## The density of BaS (rock salt) as a function of biaxial strain in the (001) plane: work so far

Using PET-OMAD-S in UPET 0.3.1, we search for the biaxial strain in the (001) plane that brings the density of BaS (rock salt) to 4.44 g/cm³, accepting any result within 0.01 g/cm³. The setup allows runs at -1, -0.5, 0, +0.5 and +1 % only, and nothing in between.

At 0 %, the starting point, the result is 4.40 g/cm³.

Our current value was too low. Physics helps here: stretching a crystal usually lowers its density. That fixes the side of the next setting, -0.5 %, and the run there gave 4.44 g/cm³.

That meets the target of 4.44 g/cm³ within the tolerance, which ends the search after two runs.